### Finding the pressure that gives Si3GeO8 (Immm) a chosen volume per atom

We want to know at which pressure the volume per atom of Si3GeO8 (Immm) reaches 8.11 Å³, within 0.01 Å³. We answer this with PBEsol calculations in VASP. Runs are available at 0, 2, 4, 6 and 8 GPa and at no other settings.

We begin at 0 GPa and obtain 8.25 Å³.

The value obtained so far is too high. Since pressure lowers the volume per atom, the next run uses 4 GPa, which gives 8.13 Å³.

Since the last step helped but did not go far enough, we move on in the same direction to 6 GPa. The result is 8.07 Å³.

The search ends without a match. The target of 8.11 Å³ falls between the results of 4 GPa and 6 GPa, which are adjacent among the available settings, yet neither comes within the tolerance. Of the two, 4 GPa is closer, at 8.13 Å³, and linear interpolation puts the target near 4.7 GPa.

The following table gathers the runs described above, kept in the order in which they were done.

```
pressure (GPa)  volume per atom (Å³)
0                               8.25
4                               8.13
6                               8.07
```